**Choice of strain along [111] under uniaxial stress for a target volume per atom of TaC (rock salt)**

We search for the strain along [111] under uniaxial stress that brings the volume per atom of TaC (rock salt) to 10.994 Å³, within 0.005 Å³, using PET-OMAD-S calculations in UPET 0.3.1. The available settings are limited to -1.5, -0.75, 0, +0.75 and +1.5 %.

We start at +0.75 % and obtain 10.965 Å³. Because stretching a crystal usually gives it more volume, a value that is too low points to the next setting, +1.5 %. It gives 10.991 Å³. This is within tolerance of the target, 10.994 Å³, and the search ends after two runs.